## Finding the pressure that gives TaNbSi2 (R-3m) the volume per atom we want

Our task is to find the pressure at which TaNbSi2 (R-3m) has a volume per atom of 15.87 Å³, within 0.05 Å³. We shall do this by running r2SCAN calculations in GPAW. Only the following settings are available for the runs: 0, 4, 8 and 12 GPa.

The first run, at 8 GPa, gives 16.20 Å³.

With the value currently too high, we can use the fact that pressure lowers the volume per atom. This points us to 12 GPa, which gives 15.88 Å³. This is near enough to 15.87 Å³, so we stop after two runs.